# Which of the crystals that contain aluminium comes closest to a target formation energy

The question is which of 9 crystals that contain aluminium has a formation energy of -3.0279 eV/atom, within 0.0300 eV/atom. The formation energy is calculated with MACE-MPA-0 in MACE, one candidate at a time. Here is the volume per atom for each candidate, taken from earlier calculations:

```
candidate   structure  volume per atom (Å³)
Hf3AlN           Cmcm                  16.6
AlGaAsP            Cm                  22.1
AlCoAg2       Heusler                  15.2
Al2Ga2P3N          Cm                  17.9
Al8CoNiIr2       C222                  15.2
YAlIn2N4         Pmm2                  12.5
LaNbAl2O7        Cmcm                  12.3
Y2AlBN4            Cm                  13.4
AlGa4As5           Cm                  23.6
```

The choice is guided by a trend seen in earlier results for crystals that contain aluminium: a larger volume per atom mostly goes with a higher formation energy. Starting with Y2AlBN4, the result is -1.0649 eV/atom. With the last result too high, LaNbAl2O7 follows (volume per atom 12.3 Å³, which is smaller), and it gives -3.0321 eV/atom. This crystal matches -3.0279 eV/atom within tolerance, which ends the search.